Goal: find which of 13 crystals that contain yttrium has an effective electron mass of 0.510 mₑ, within 0.040 mₑ. We calculate the effective electron mass one candidate at a time with r2SCAN+rVV10 in VASP 6.6.1. Before these calculations, another method, r2SCAN, relaxes the crystal structures. Below, the table gives each candidate with its band gap from earlier calculations.

| candidate | band gap (eV) |
|---|---|
| YSc2In2N5 (Cmmm) | 1.05 |
| Y2CdSe4 (spinel) | 1.06 |
| Y12SiO20 (I23) | 3.44 |
| CaY4CdSe8 (F-43m) | 1.73 |
| YScIn2N4 (I-4m2) | 1.56 |
| Lu3Y3Ta2O14 (C2) | 3.90 |
| CaY2Se4 (spinel) | 2.56 |
| YSc2In2N5 (Cmcm) | 1.26 |
| La2YAlO6 (C2/m) | 4.41 |
| YSc6InN8 (C2/m) | 0.78 |
| YAlO3 (P6_3/mmc) | 4.29 |
| YSc2AlN4 (Cm) | 0.80 |
| La2YAl3O9 (P-3m1) | 3.74 |

The choice follows a trend from earlier results: in crystals that contain yttrium, the band gap and effective electron mass mostly rise together, so a larger band gap points to a larger effective electron mass.

1. Starting candidate Y2CdSe4. Result: 0.198 mₑ.
2. Since the value is too low, we try CaY4CdSe8, which has a larger band gap (1.73 eV). Result: 0.312 mₑ.
3. The linear estimate from the last two results points to a band gap near 2.89 eV. The closest remaining candidate is CaY2Se4, at 2.56 eV. Result: 0.500 mₑ.

We stop at CaY2Se4, whose value of 0.500 mₑ meets the target. The search takes three runs.